Tuning the density of ZrHfO4 (I-4m2) through the biaxial strain in the (001) plane

The density of ZrHfO4 (I-4m2) is to be brought to 6.48 g/cm³, within 0.02 g/cm³, by choosing the biaxial strain in the (001) plane. Calculations use PBEsol in VASP. Only the settings -1.5, 0, +1.5 and +3 % are available for calculation.

Starting at 0 %, the result is 6.60 g/cm³. The search has so far given a value that is too high. We used the fact that stretching a crystal usually lowers its density to choose the next setting. That setting is +3 %. The result is 6.45 g/cm³. The results at 0 % and +3 % bracket the target. A run at +1.5 %, between them, gives 6.53 g/cm³. The search stops at the neighbouring settings +1.5 % and +3 %. The target of 6.48 g/cm³ lies between the two results. Neither of them is within the tolerance. We report +3 % as the closest, with 6.45 g/cm³. A straight-line estimate between the two gives about +2.4 %.